At what biaxial strain in the (100) plane does the density of Ga2SeS2 (Imm2) reach 4.012 g/cm³, within 0.010 g/cm³? Calculations with PET-MAD-S 1.6 in UPET are used to answer this. Only the settings -1.2, 0, +1.2 and +2.4 % may be used for the runs.

The search begins at 0 %, which gives 4.102 g/cm³.
Given that stretching a crystal usually lowers its density, a value that is too high points towards +2.4 %. The run at that setting gives 3.928 g/cm³.
Linear estimation from the last two runs suggests +1.2 %. Taking the nearest available setting, +1.2 %, one obtains 4.014 g/cm³.
That result lies within the tolerance, and the search is complete.